Our task is to find the biaxial strain in the (10-10) plane that brings the in-plane stress of Ti4W5 (P-3m1) to -6.325 GPa, within 0.600 GPa. Each trial is a calculation with HSE03, run in the unnamed code. The available settings are limited to -2, -1, +1 and +2 %. Other settings cannot be computed.

A first calculation at +2 % gives 5.348 GPa. Here the result is too high. Since more stretching needs more tensile stress, we can tell where to look rather than guess. The next run uses -1 %, and it yields -3.278 GPa. The last two runs define a straight line. It meets the target at about -2.1 %, so we take the nearest setting, -2 %. The result is -6.577 GPa. The result lies within the tolerance, so no further runs are needed.